Task: find the biaxial strain in the (001) plane at which Ba2SrSn3O9 (P4/mmm) has a minimum direct gap of 0.93 eV, give or take 0.05 eV. Each run uses PBEsol in CP2K. We can only run the calculations at -3, -1.5, 0, +1.5 and +3 %.

To begin, we take 0 %. This yields 1.44 eV. That is too high. A second point is needed to see the trend. At +3 % the value is 0.95 eV. This meets the target of 0.93 eV. We stop here.